Finding a crystal with a target minimum direct gap among crystals that contain germanium

Out of 15 crystals that contain germanium, which has a minimum direct gap of 1.70 eV, within 0.10 eV? I computed candidates one after another with r2SCAN+rVV10 in the unnamed code. Here are the candidates with their mean nearest-neighbour distance, taken from earlier calculations:

```
candidate    structure  mean nearest-neighbour distance (Å)
ScGe2SbTe5        P3m1                               2.9184
TiGeO4            Cmmm                               1.9028
Y2SiGeO7            Cm                               1.7761
GeSn3O8           C2/m                               1.9562
ZnGeO3             R-3                               1.8915
GeSe2           P6_222                               2.3786
Ga2GeSb2Se7       P3m1                               2.6822
Ga2Ge2O5         P-3m1                               2.1103
Cd2SiGeO6           R3                               1.8873
Cu2GeSe2S       Cmc2_1                               2.2912
Ru2SiGe           P2_1                               2.4078
Y2GeI2            R-3m                               2.9924
InGeBi3Se7        P3m1                               2.8151
HgGeS             P3m1                               2.7473
In2Ge2O7          C2/m                               1.8116
```

For crystals that contain germanium, previous calculations show mean nearest-neighbour distance and minimum direct gap mostly moving in opposite directions: a larger mean nearest-neighbour distance, a smaller minimum direct gap. The choice follows from that.

Starting with Ga2Ge2O5: 1.10 eV.

Too low. A smaller mean nearest-neighbour distance should help, so the next candidate is TiGeO4, with a mean nearest-neighbour distance of 1.9028 Å. It gives 1.71 eV.

This hits the target: TiGeO4 at 1.71 eV, after two runs in total.